Here the question is which of 12 crystals of two elements has an elastic constant C12 of 207 GPa, within 4 GPa. To answer it, I calculate the elastic constant C12 with GFN1-xTB in tblite, one crystal at a time. For each candidate, the volume per atom is known from earlier calculations and is given here.

```
candidate         volume per atom (Å³)
Ge5C3 (P-43m)                   15.310
BN (zinc blende)                 5.890
SiSn4 (R-3m)                    31.409
TiIr7 (Fm-3m)                   14.956
WSe2 (P6_3/mmc)                 18.849
GeC (rock salt)                 10.638
Ge5Sn7 (P3m1)                   29.632
Ge2Sn (P3m1)                    26.905
GeC (wurtzite)                  12.431
Si2Sn (P3m1)                    25.187
RuO2 (rutile)                   10.551
Si5Sn3 (R3m)                    25.771
```

Among crystals of two elements, a larger volume per atom mostly goes with a lower elastic constant C12, as earlier results show. This tells me which candidate to try.

1. The first candidate is GeC (wurtzite). Its elastic constant C12 comes out as 93 GPa.
2. Since the value is too low, I choose a crystal with a smaller volume per atom, namely BN at 5.890 Å³. Its result is 209 GPa.

So this is the crystal the search was after, and I stop here.